Which biaxial strain in the (010) plane gives WMo3Se8 (Pmm2) an effective hole mass of 0.960 mₑ, within 0.010 mₑ, is determined here by calculations with LDA in VASP 6.6.1. The structures used here had been relaxed beforehand with PBE+D3(BJ). Runs could be performed at -1.5, -0.75, 0, +0.75 and +1.5 % and at no other settings.

To begin with, a run at 0 % gives 0.899 mₑ. Too low as it stands, the result leaves the direction open, so the next run is placed at −1.5 %. It gives 1.021 mₑ.

A straight line through the last two runs reaches the target at about −0.75 %. The nearest available setting is −0.75 %, which gives 0.955 mₑ. Since this is within the tolerance of the target value, the search was complete after three runs.

In the table that follows, the runs discussed above are given in chronological order.

```
strain (%)  hole mass (mₑ)
0                    0.899
−1.5                 1.021
−0.75                0.955
```